### Thickness of a film with (100) faces and the mean nearest-neighbour distance of SnSiO4 (P-42_1m)

We seek the thickness of a film with (100) faces for which the calculated mean nearest-neighbour distance of SnSiO4 (P-42_1m) equals 1.7651 Å within 0.0040 Å. All runs use PBE in the unnamed code. The setting can take only the values 4.5, 6.8, 9.1 and 11.3 Å, and each run uses one of these.

At 6.8 Å, the starting point, the result is 1.7505 Å.

The target is higher than this. A second run, at 4.5 Å, is needed to see in which direction to proceed, and it gives 1.6999 Å.

The result moved in the wrong direction. A run at 11.3 Å, on the other side, gives 1.7759 Å.

Since the target falls between the values at 6.8 Å and 11.3 Å, the next run is at 9.1 Å. It gives 1.7641 Å.

The target is reached within the tolerance after four runs, and the search ends here.